**Rb5CuSe3 (P-62m): adjusting biaxial strain in the (11-20) plane to reach a given volume per atom**

The task in this entry is to find the biaxial strain in the (11-20) plane at which the volume per atom of Rb5CuSe3 (P-62m) comes to 42.403 Å³, with a tolerance of 0.070 Å³. I use PBE in the unnamed code. Calculations can be done at 0, +1, +2 and +3 % and at no other settings.

At +1 % the result is 41.897 Å³.

The value so far is too low. Since stretching a crystal usually gives it more volume, I move to +2 %, which gives 42.370 Å³. The result falls inside the tolerance, and I stop the search at this point.